We now ask which of 13 crystals of space group Pmm2 has a Young's modulus of 178.65 GPa, within 8.00 GPa. The Young's modulus is calculated with PET-MAD-S 1.6 in UPET, one candidate at a time.

For reference, we list the volume per atom of each candidate. These values come from earlier calculations.

| candidate | volume per atom (Å³) |
|---|---|
| TlCdAg2 | 20.577 |
| ZnAg6Sn | 17.692 |
| HfNb3N4 | 10.871 |
| Si5Ge2C5 | 12.222 |
| Be2Cd4Te5Se | 29.558 |
| Ga2In2Sb3As | 30.218 |
| AlGa3Sb2As2 | 25.844 |
| MgCdHg2S4 | 25.047 |
| MgPbTeSe | 31.011 |
| CuAg5Sb2 | 18.711 |
| MgZnO2 | 11.824 |
| GaIn3As2N2 | 20.042 |
| HfTiWMoSi4 | 15.432 |

For crystals of space group Pmm2, earlier results suggest a simple trend: the volume per atom and the Young's modulus tend to move in opposite directions, so a larger volume per atom mostly means a lower Young's modulus. We let this trend guide the search.

Our starting candidate is HfNb3N4. Its Young's modulus turns out to be 432.48 GPa. We are above the target, and a crystal with a larger volume per atom comes next: MgCdHg2S4, at 25.047 Å³. Its result is 40.42 GPa. A linear estimate gives a volume per atom of about 20.049 Å³. Among the remaining candidates, GaIn3As2N2 comes closest at 20.042 Å³. It gives 98.75 GPa. The last two results give a linear estimate. The target should lie at a volume per atom of about 13.186 Å³. Among those left, Si5Ge2C5 is closest at 12.222 Å³. It yields 230.81 GPa. From a linear estimate based on the last two runs, the target should lie at a volume per atom near 15.311 Å³. The closest candidate left is HfTiWMoSi4, with 15.432 Å³. Its result is 175.44 GPa. That matches the target of 178.65 GPa, so this is the crystal we wanted, and the search is complete after five runs.